Calculations with PBE in VASP 6.6.1 were used to find the strain along [100] under uniaxial stress at which the minimum direct gap of HfGePb2N4 (Cm) is 2.252 eV, within 0.006 eV. There are no runs outside 0, +1, +2 and +3 %, so intermediate settings cannot be checked.

At 0 % the result is 2.325 eV. Too high at the extreme setting means the remaining settings are all on one side. The next run uses +1 % and returns 2.298 eV. Fitting a line through the last two results puts the target near +2.7 %. I ran the nearest setting, +3 %: 2.237 eV. The target is bracketed by +1 % and +3 %. At +2 %, between the two, the result is 2.269 eV. No setting hits the target. +2 % and +3 % are neighbours and bracket 2.252 eV, but neither result is within the tolerance. The closest is +3 %, at 2.237 eV. Linear interpolation between the two puts the target at about +2.5 %.